## Finding the strain along [0001] under uniaxial stress that gives NbN (NiAs type) a target volume per atom

Using LDA in GPAW 26.7.0, we looked for the strain along [0001] under uniaxial stress at which the volume per atom of NbN (NiAs type) equals 10.27 Å³ to within 0.01 Å³. The calculations can only be carried out at -1, 0, +1 and +2 %, so the answer has to come from among these settings.

The search begins at 0 %, where the value is 10.15 Å³. Our current value is too low. Physics points the way here: stretching a crystal usually gives it more volume. Following that, we moved to +2 % and obtained 10.27 Å³. That is close enough to the target of 10.27 Å³, and no further runs are needed.